Search over 10 crystals that contain oxygen for a longitudinal speed of sound of 6.204 km/s, to within 0.100 km/s. Calculations: SevenNet-l3i5 in SevenNet 0.13.0, one crystal at a time.

Table of volumes per atom for the candidates, taken from earlier calculations:

```json
[
  {"candidate": "KLaSn2O6", "structure": "P4/mmm", "volume per atom (Å³)": 13.838},
  {"candidate": "ZrTiO2", "structure": "P-6", "volume per atom (Å³)": 11.541},
  {"candidate": "La2FeSiO6", "structure": "P-1", "volume per atom (Å³)": 11.646},
  {"candidate": "HfWO5", "structure": "Cc", "volume per atom (Å³)": 12.739},
  {"candidate": "Sc2ZrSiO7", "structure": "Cm", "volume per atom (Å³)": 13.519},
  {"candidate": "Ag8OF3", "structure": "P-3m1", "volume per atom (Å³)": 15.512},
  {"candidate": "La3Al2GaO9", "structure": "P-3m1", "volume per atom (Å³)": 11.361},
  {"candidate": "ScAlIn2O6", "structure": "R3", "volume per atom (Å³)": 11.677},
  {"candidate": "TlAu7O4", "structure": "C2/m", "volume per atom (Å³)": 19.035},
  {"candidate": "Sr2HfNbO6", "structure": "P4/mmm", "volume per atom (Å³)": 13.960}
]
```

Within crystals that contain oxygen, earlier results suggest that a larger volume per atom mostly means a lower longitudinal speed of sound. Candidates picked with that in mind.

Run 1: La3Al2GaO9, with a longitudinal speed of sound of 7.042 km/s. That is above the target. Moved to a larger volume per atom with HfWO5, at 12.739 Å³. Result: 4.519 km/s. A straight line through the last two results puts the target at a volume per atom of about 11.819 Å³. Nearest of those left is ScAlIn2O6, at 11.677 Å³, and it gives 6.875 km/s. No crystal found. From what has been calculated, and from the rule the search followed, a suitable crystal ought to have a volume per atom somewhere between 11.677 Å³ and 12.739 Å³. None of the candidates not yet tried sits in that interval. The nearest value obtained was that of ScAlIn2O6, 6.875 km/s.